Finding a given minimum direct gap among crystals of space group R-3m that contain sulfur

Goal: a minimum direct gap of 2.95 eV, within 0.10 eV, among 11 crystals of space group R-3m that contain sulfur. Method PBE, program SIESTA, one crystal per run. Structures relaxed beforehand with PBEsol. Listed below: candidates and mean atomic mass (known beforehand).

| candidate | mean atomic mass (u) |
|---|---|
| CsLuS2 | 93 |
| InTlS2 | 96 |
| TlBiS2 | 119 |
| ZrSn3S8 | 59 |
| Pb2SeS | 131 |
| KLuS2 | 70 |
| Pb5Se2S3 | 129 |
| Pb5SeS4 | 124 |
| YTlS2 | 89 |
| RbLuS2 | 81 |
| LuTlS2 | 111 |

Previous results for crystals of space group R-3m that contain sulfur: higher mean atomic mass, mostly smaller minimum direct gap. Used to order the candidates.

1. Began with Pb5Se2S3, which gives 0.33 eV.
2. This is too low, so the next candidate has a lower mean atomic mass: KLuS2, with 70 u. It gives 3.02 eV.

Accepted as the crystal looked for. Total: two runs.